# Search over pressure for a target lattice parameter b of RbPbI2Br (Pmmm)

The question was at which pressure the lattice parameter b of RbPbI2Br (Pmmm) reached 5.64 Å, within 0.02 Å. I answered it with calculations using PBEsol in VASP. The set of settings open to calculation was 0, 2, 4 and 8 GPa, and nothing else.

I started at 0 GPa, which gave 5.77 Å. The result so far was too high, and pressure usually shortens the lattice parameters. That pointed to 2 GPa as the next setting, which gave 5.63 Å. That was within the tolerance of the target, so the search stopped there.